Finding the biaxial strain in the (10-10) plane that gives MnCO3 (R-3c) a target effective electron mass

You vary the biaxial strain in the (10-10) plane for MnCO3 (R-3c) until its effective electron mass comes to 1.645 mₑ within 0.004 mₑ. The calculations run in GPAW with PBE. You can run the calculation only at -1.5, -1, -0.5 and 0 %.

The first run, at -1 %, gives 1.584 mₑ. The value is below the target. A single run gives no direction, so you try 0 % next and get 1.642 mₑ. That meets the target within the tolerance. The search ends here, after two runs.